Which pressure brings the band gap of CaInH2N (P-6m2) to its target value

At what pressure does the band gap of CaInH2N (P-6m2) come to 0.46 eV, within 0.01 eV? To answer this, we ran calculations with LDA in GPAW at a sequence of settings. All calculations start from structures that had previously been relaxed with rev-vdW-DF2. Only the settings 0, 1, 2 and 3 GPa were available for runs, and no values between them have been computed.

The search opened with a run at 0 GPa, which gave 0.50 eV. After the first run, made at an extreme of the range, came out too high, the direction of the search was fixed, and the following run at 2 GPa produced 0.43 eV. The last two runs, joined by a straight line, point to about 1.1 GPa. At 1 GPa, the nearest setting we could use, the calculation gave 0.46 eV. Since this is within the tolerance, the search was complete.